Using r2SCAN in GPAW 26.7.0, we look for the strain along [111] under uniaxial stress that brings the transverse strain of Ni (fcc) to 0.39 %, within 0.03 %. The runs are restricted to -1.5, -0.75, +0.75 and +1.5 %. No other settings can be used.

The search begins with a run at +1.5 %, giving -0.32 %.

The current value is too low. It is known that a crystal that is stretched in one direction usually shrinks across it, so -0.75 % is the sensible next step. The run at -0.75 % gives 0.18 %.

From a straight line through the last two runs, the target should lie near -1.70 %. A run at -1.5 %, the nearest setting on offer, gives 0.37 %.

That is close enough to the target of 0.39 %, and the search stops after three runs.